Tuning the minimum direct gap of SnS (Pnma) through the biaxial strain in the (010) plane

For SnS (Pnma), we look for the biaxial strain in the (010) plane that brings the minimum direct gap to 1.58 eV, allowing a deviation of 0.02 eV, and we do so by running r2SCAN calculations in the unnamed plane-wave code. In answering this, we are restricted to the settings at which a run can be made, namely -2.4, -1.2, 0, +1.2 and +2.4 %.

Our first run is made at 0 % and returns 1.48 eV. Since the result is too low and one point does not reveal the direction, we try -2.4 % next and obtain 1.33 eV. Fitting a straight line to the last two points, we expect the target at about +1.6 %, so the next run is at +1.2 %, the nearest available setting. It yields 1.57 eV. This meets the target of 1.58 eV within the tolerance, which brings the search to an end.